The share of Li replaced by Na at which the transverse speed of sound of Cs2Li2SiO4 (P-1) comes to 1.83 km/s, within 0.02 km/s, is sought. Calculations were performed with MACE-MPA-0 in MACE. No settings other than 25, 50, 75 and 100 % were considered in the calculations.

The value obtained in the first run, at 75 %, is 1.62 km/s.

This is too low, and the direction cannot be told from one run, so a second run is made at 25 %, giving 1.97 km/s.

A linear estimate through the last two results gives about 45 %. The closest available setting, 50 %, is used next and yields 1.82 km/s.

This value lies within the tolerance, so the search was concluded after three runs.